Candidates: 8 crystals with the rock-salt structure. Target effective electron mass: 0.40 mₑ, within 0.01 mₑ. Method: WC in Elk 10.4.9, one candidate at a time. These calculations start from structures relaxed with PBEsol.

Known values of the minimum direct gap, from earlier calculations, are as follows:

| candidate | minimum direct gap (eV) |
|---|---|
| AgBr | 2.538 |
| LiCl | 6.347 |
| SrTe | 2.324 |
| CaS | 2.999 |
| PbTe | 0.638 |
| BaSe | 2.054 |
| LiF | 9.122 |
| RbF | 5.852 |

For crystals with the rock-salt structure, minimum direct gap and effective electron mass tend to rise together. Earlier results show a larger minimum direct gap mostly paired with a larger effective electron mass. This steers the choice.

The opening candidate, LiCl, yields 0.46 mₑ.

Too high. RbF, with a smaller minimum direct gap of 5.852 eV, comes next. It yields 0.47 mₑ.

RbF breaks the rule of thumb. Its result lies further from the target. So the minimum direct gap is not all that counts. Being above the target, this points to a smaller minimum direct gap, so we try CaS at 2.999 eV. It yields 0.40 mₑ.

This crystal meets the target of 0.40 mₑ. The search stops.